**Determination of the pressure at which ScGaN2 (P4/mmm) attains a specified lattice parameter c**

For ScGaN2 (P4/mmm), runs with PBE in CP2K 2026.2 were used to locate the pressure that gives a lattice parameter c of 4.4183 Å ± 0.0050 Å. The search is restricted to the computed settings, namely 0, 3, 6 and 12 GPa.

At 0 GPa, the initial calculation yields 4.4506 Å. As pressure usually shortens the lattice parameters, and the value obtained so far was too high, the search continued with 6 GPa. The result was 4.4038 Å.

A straight line through the last two runs reaches the target at about 4.1 GPa. The nearest available setting is 3 GPa, which gives 4.4268 Å. The closest result, 4.4268 Å, was obtained with 3 GPa, but it is not within the tolerance. Neither is the result of the neighbouring setting. The two settings, 3 GPa and 6 GPa, give values on either side of 4.4183 Å, and a linear estimate places the target at approximately 4.1 GPa.

The runs described above are listed in the table below in the order in which they were carried out.

| pressure (GPa) | c (Å) |
|---|---|
| 0 | 4.4506 |
| 6 | 4.4038 |
| 3 | 4.4268 |